The question considered here is which biaxial strain in its plane brings the film height of ZrAsBr (single layer) to 3.20 Å, to within 0.01 Å. It is answered by calculations in VASP with PBEsol. Runs were possible at 0, +1, +2 and +4 % only, and the discussion below is confined to these settings.

Beginning at 0 %, the first run returns 3.24 Å. With the initial run placed at the end of the range and its result lying above the target, every remaining candidate setting lies on a single side. Of these, +2 % is taken next, and it gives 3.17 Å. A straight line through the last two results reaches the target at about +1.1 %. The nearest available setting is +1 %, which gives 3.21 Å. With this result, the target of 3.20 Å is met within the tolerance, and the search concludes after three runs.

In summary, the complete sequence of runs is set out in the following table.

```
strain (%)  height (Å)
0                 3.24
2                 3.17
1                 3.21
```